Among 13 crystals that contain titanium, a crystal with a density of states near the Fermi level of 0.59 states/eV per atom (tolerance 0.04 states/eV per atom) is sought. Each candidate is calculated separately with PBE in GPAW.

Earlier calculations give the following values of volume per atom for the candidates.

| candidate | structure | volume per atom (Å³) |
|---|---|---|
| TiZnNi2 | Pmmm | 12.89 |
| TiSiGe | C2/c | 15.17 |
| TiTa2Al | P4/mmm | 17.18 |
| Ti7V | P-6m2 | 16.90 |
| TiNbCN | P-6m2 | 12.28 |
| Ti2SiGe | P2/m | 15.43 |
| TiNbAl2 | I4/mmm | 16.45 |
| TiAl2 | fluorite | 19.96 |
| TiTaRe2 | Heusler | 15.82 |
| TiSi4SnC4 | P3m1 | 13.37 |
| Ti3Mo | Fm-3m | 16.57 |
| TiNiSiGe | Pmn2_1 | 13.97 |
| TiNbAl2Ru4 | P4/mmm | 14.44 |

Earlier results for crystals that contain titanium show that those with a larger volume per atom mostly have a higher density of states near the Fermi level. This guides the choice of candidates. Run 1, TiSi4SnC4: 0.34 states/eV per atom. Below target. Selecting a larger volume per atom: TiNbAl2Ru4, volume per atom 14.44 Å³, result 0.57 states/eV per atom. The result agrees with the target of 0.59 states/eV per atom within the tolerance. This crystal is therefore the one sought, found after two runs.